## Share of Ta replaced by Nb as a route to a target lattice parameter c in TaVC2 (P-6)

Task: find the share of Ta replaced by Nb that gives TaVC2 (P-6) a lattice parameter c of 5.7865 Å, within 0.0005 Å. The answer comes from PET-OMAD-S calculations done in UPET 0.3.1. Only 0, 33.3, 66.7 and 100 % are possible as settings for the runs.

The search starts at 66.7 %. The result is 5.7840 Å. Too low so far. To learn the direction, a second run is made at 100 %, giving 5.7835 Å. This went the wrong way. The search turns to the other side, at 0 %, which gives 5.7930 Å. The target lies between the results at 0 % and 66.7 %, so the next run is at 33.3 %, between them. It gives 5.7868 Å. This is within the tolerance, and the search ends after four runs.